Target: transverse strain of Ti4NbN5 (R-3m) equal to -0.30 %, tolerance 0.05 %. Variable: strain along [0001] under uniaxial stress. Method: PET-OMat-S. Program: UPET. Runs are available only at the following settings: -1.6, -0.8, +0.8 and +1.6 %.

First run: setting -1.6 %, result 0.52 %. Because a crystal that is stretched in one direction usually shrinks across it, and the value obtained so far is too high, the search moves to +0.8 %. This run gives -0.27 %. The tolerance is met. No further runs are made.